The target was a band gap of 1.422 eV for CsKMgSe2 (P-4m2), within 0.020 eV, reached by varying the pressure. The calculations used LDA in FLEUR MaX-R8.1. The calculations used structures relaxed beforehand with r2SCAN. Runs were possible only at 0, 1.5, 3 and 4.5 GPa.

Run 1 was made at 0 GPa and gave 1.259 eV.

Since the opening run sat at the edge of the available settings and came out too low, only one direction was left to search. 3 GPa followed and returned 1.574 eV.

A straight line through the two latest runs gave about 1.6 GPa for the target, so the next run was at 1.5 GPa, the closest available. It gave 1.428 eV.

The tolerance was met at this point, and the search for 1.422 eV was complete.